## Which of the crystals that contain lithium reaches the wanted Young's modulus

Which of 14 crystals that contain lithium has a Young's modulus of 96.16 GPa, within 3.00 GPa? The Young's modulus is calculated with PET-OMat-S in UPET, one candidate at a time.

Previous calculations provide the mean nearest-neighbour distance for all candidates:

```
candidate    structure  mean nearest-neighbour distance (Å)
LiFe6Si2Ge2        R3m                               2.4272
LiFeAsO4          Pnma                               1.8410
Li2MnAlO4       Pmn2_1                               1.8329
CsLiBr2         P4/nmm                               2.8715
Li2AlInSeS3         P1                               2.3647
LiAgPtH2          C2/c                               1.8489
Na7LiSe4         P-43m                               2.8988
LiMgCdPd         F-43m                               2.8237
Li3Bi            Fm-3m                               2.9115
Li2InNi          F-43m                               2.6796
LiIn2Ru        Heusler                               2.8260
LiAg2        CdI2 type                               2.7661
Li7Mo            Fm-3m                               2.9401
Li8NbO6            R-3                               1.9395
```

For crystals that contain lithium, earlier results show that the Young's modulus is mostly lower where the mean nearest-neighbour distance is larger. This helps in choosing which candidate to try.

For a start, Li2AlInSeS3 is taken. Its Young's modulus is 49.70 GPa.

That is too low, so the next candidate has a smaller mean nearest-neighbour distance: LiAgPtH2, with 1.8489 Å. It gives 73.04 GPa.

The result is below the target. A crystal with a smaller mean nearest-neighbour distance is next, Li2MnAlO4 at 1.8329 Å, and it gives 108.44 GPa.

The result is above the target. A crystal with a larger mean nearest-neighbour distance is next, LiFeAsO4 at 1.8410 Å, and it gives 98.29 GPa.

That settles it: this is the crystal that was looked for.